We want the strain along [010] under uniaxial stress that brings the density of states near the Fermi level of ZrTaGe2 (Pmm2) to 0.54 states/eV per atom, with a tolerance of 0.01 states/eV per atom. To find it, we run calculations with WC in Quantum ESPRESSO at several settings. A relaxation with PBEsol provided the crystal structures for these calculations. The available settings are limited to -2.4, -1.6, -0.8 and 0 %.

At 0 %, the first calculation gives 0.48 states/eV per atom. We began at one end of the range and got a value below the target. The search can only continue in one direction now. Trying −0.8 % gives 0.50 states/eV per atom. From the last two results, a straight line suggests about −2.40 %. So we try −2.4 %, the nearest available setting. The result is 0.58 states/eV per atom. Drawing a straight line through the last two points, we expect the target near −1.60 %. We run the closest setting, −1.6 %, and get 0.53 states/eV per atom. The result falls within the tolerance, so the search is finished after four runs.

To keep track of the steps, the following table gives each run in turn, starting with the first.

| strain (%) | DOS within 0.2 eV of the Fermi level (states/eV per atom) |
|---|---|
| 0 | 0.48 |
| −0.8 | 0.50 |
| −2.4 | 0.58 |
| −1.6 | 0.53 |